Which of 11 crystals of four elements has a bulk modulus of 33.1 GPa, within 5.0 GPa? Candidates are calculated one by one with PBE in GPAW. For each candidate, earlier calculations have already given the mean nearest-neighbour distance:

```json
[
  {"candidate": "MgCd3Te2Se2", "structure": "P3m1", "mean nearest-neighbour distance (Å)": 2.7275},
  {"candidate": "Li3PSe2S2", "structure": "Fmm2", "mean nearest-neighbour distance (Å)": 2.2708},
  {"candidate": "YScInN3", "structure": "P3m1", "mean nearest-neighbour distance (Å)": 2.3263},
  {"candidate": "Hf2TaNbC4", "structure": "P4/mmm", "mean nearest-neighbour distance (Å)": 2.2622},
  {"candidate": "LiScCoH5", "structure": "P4/nmm", "mean nearest-neighbour distance (Å)": 1.7234},
  {"candidate": "AlGa3Bi2As2", "structure": "Cm", "mean nearest-neighbour distance (Å)": 2.5722},
  {"candidate": "AlIn2As2P", "structure": "P3m1", "mean nearest-neighbour distance (Å)": 2.5345},
  {"candidate": "MgZn2CdS4", "structure": "P3m1", "mean nearest-neighbour distance (Å)": 2.3967},
  {"candidate": "La2TiPbO6", "structure": "R-3", "mean nearest-neighbour distance (Å)": 2.1262},
  {"candidate": "Ga3InSb3As", "structure": "Amm2", "mean nearest-neighbour distance (Å)": 2.6188},
  {"candidate": "Sr2AgAuBi2", "structure": "P-6m2", "mean nearest-neighbour distance (Å)": 3.0906}
]
```

Earlier results for crystals of four elements show that a larger mean nearest-neighbour distance mostly goes with a lower bulk modulus. This guides the choice. First up: MgZn2CdS4. Result: 60.7 GPa. Too high. A crystal with a larger mean nearest-neighbour distance comes next: AlIn2As2P, at 2.5345 Å. It gives 58.6 GPa. To bring the value down, the next candidate has a larger mean nearest-neighbour distance: Ga3InSb3As (2.6188 Å). It returns 46.7 GPa. Joining the last two results by a straight line points to a mean nearest-neighbour distance of roughly 2.7151 Å. MgCd3Te2Se2 lies nearest with 2.7275 Å and yields 38.0 GPa. The search ends here, after four runs. This crystal is the one sought.